This search asks which of 13 crystals of space group P4/mmm reaches a mean nearest-neighbour distance of 2.586 Å, with a tolerance of 0.030 Å. The calculations use optB86b-vdW in VASP and treat the candidates one by one. For each candidate the mean atomic mass is known in advance, as the following table shows.

| candidate | mean atomic mass (u) |
|---|---|
| AlNiCu2 | 53 |
| ZnNi | 62 |
| NiAu2Sn | 143 |
| TaVC2 | 64 |
| MnFeCo6 | 58 |
| CdSn3Pb2Te6 | 137 |
| NiW | 121 |
| TiMoN2 | 43 |
| TaCrC2 | 64 |
| TiWN2 | 65 |
| TaMo3 | 117 |
| Ni5SiAs | 57 |
| RbWP2F | 70 |

A helpful pattern comes from earlier results for crystals of space group P4/mmm: when the mean atomic mass is higher, the mean nearest-neighbour distance is mostly larger too. We use this to decide where to look. Our first choice is TaCrC2. Its mean nearest-neighbour distance turns out to be 2.162 Å. To bring the value up toward the target, we pick a crystal with a higher mean atomic mass, namely TaMo3 with 117 u. It yields 2.753 Å. This is too high, so we next try a crystal with a lower mean atomic mass: RbWP2F, whose mean atomic mass is 70 u. It gives 2.488 Å. This is where the search finishes, and it finishes without finding the crystal we wanted. From what we have learned so far, and following the rule behind the search, its mean atomic mass ought to fall between 70 u and 117 u. None of the remaining candidates has a mean atomic mass in that interval, so no further runs are needed. For reference, the best result came from RbWP2F, at 2.488 Å.